A search among crystals of space group I-4 that contain selenium for a chosen band gap

The task: among 11 crystals of space group I-4 that contain selenium, find one with a band gap of 1.64 eV, within 0.06 eV. Each candidate is calculated in turn with PBEsol in VASP.

Below is the formation energy of each candidate, taken from earlier calculations.

| candidate | formation energy (eV/atom) |
|---|---|
| CaCu2GeSe4 | -0.556 |
| NaLaW2Se8 | -0.545 |
| Li2GePbSe4 | -0.620 |
| CaMgInAgSe4 | -0.904 |
| MgCu2GeSe4 | -0.461 |
| NaAl2AgSe4 | -0.772 |
| BeCd4Se5 | -0.592 |
| Cd5Te4Se | -0.411 |
| ZnIn2Se4 | -0.560 |
| ZnAl2Se4 | -0.795 |
| GaCu2BSe4 | -0.287 |

Among crystals of space group I-4 that contain selenium, a higher formation energy mostly goes with a smaller band gap. Earlier results show this. We use it to pick the next candidate.

The first candidate is BeCd4Se5. Its band gap comes out at 0.95 eV. The value is below the target. Next is ZnAl2Se4, with a lower formation energy of -0.795 eV/atom. It gives 2.20 eV. A straight line through the last two results puts the target at a formation energy of about -0.704 eV/atom. Of those left, NaAl2AgSe4 comes nearest, at -0.772 eV/atom. It gives 1.64 eV. The result matches 1.64 eV within the tolerance. The search among the crystals stops here.